At what pressure does the lattice parameter a of Mg2AsBr (R3m) reach 4.36 Å, within 0.01 Å? We answer this with PBE calculations in VASP. Runs are limited to 0, 2, 4, 6 and 8 GPa, and no intermediate settings are available.

Starting at 0 GPa, we obtain 4.41 Å. Physically, pressure usually shortens the lattice parameters. As the value so far is too high, the next run was made with 2 GPa, which yields 4.36 Å. This meets the target: at 2 GPa the value is 4.36 Å, after two runs in total.